**Biaxial strain in the (0001) plane required for a target in-plane stress in Lu2O3 (P-3m1)**

For Lu2O3 (P-3m1), the biaxial strain in the (0001) plane that gives an in-plane stress of -5.25 GPa within 0.50 GPa is determined with LAK, using VASP 6.6.1. Runs are restricted to -1.5, -0.75, +0.75 and +1.5 %.

A first run is made at +0.75 % and gives 1.79 GPa. The value obtained so far is too high. Since more stretching needs more tensile stress, -1.5 % was run next, and -5.17 GPa was obtained. With this, -5.25 GPa is reached within the tolerance, and no further setting is tried.